The aim here is to find the share of As replaced by P at which AlAs (zinc blende) has a longitudinal speed of sound of 5.828 km/s, within 0.100 km/s. The calculations use PBEsol in Quantum ESPRESSO 7.5. We only have calculations at 0, 25, 50, 75 and 100 %, so those are the settings to choose from.

We start at 100 %, which gives 7.933 km/s.

An extreme setting was tried first. The value there is too high. Only one direction is left open. Setting 50 % is run next. It yields 6.665 km/s.

Going by a straight line through the last two runs, the target should be at about 17 %. Running at the nearest setting, 25 %, gives 6.206 km/s.

Drawing a straight line through the last two results puts the target near 4 %. The nearest setting we can use is 0 %, with a result of 5.821 km/s.

This is close enough to the target of 5.828 km/s, and the search ends after four runs.